Which of 11 crystals that contain silicon has a band gap of 2.229 eV, within 0.400 eV? We calculate the band gap for one candidate at a time, with GLLB-SC in GPAW. The structures used here come from an earlier relaxation with PBEsol, a different method. The mean atomic mass of every candidate is already known:

```
candidate              mean atomic mass (u)
K2SiF6 (Fm-3m)                           24
SiO2 (P3_121)                            20
SiO2 (P4_2/mnm)                          20
Mg3SiGe2N6 (P31m)                        28
SiSnC2 (R3m)                             43
SiC (zinc blende)                        20
Si2Ge3SnN8 (Pm)                          36
ScAuSi (half-Heusler)                    90
ZnSiN2 (R-3m)                            30
Si3N4 (Fd-3m)                            20
SiGe3 (P-4m2)                            61
```

Earlier results for crystals that contain silicon show that those with a higher mean atomic mass mostly have a smaller band gap. We use this to guide the choice.

Candidate one is SiO2 (P3_121), and its band gap is 9.647 eV. To come down, we choose SiGe3, whose mean atomic mass is higher, at 61 u. Its result is 0.540 eV. Since the value is too low, the next candidate has a lower mean atomic mass: SiSnC2 with 43 u, giving 1.889 eV. This is the crystal we were looking for.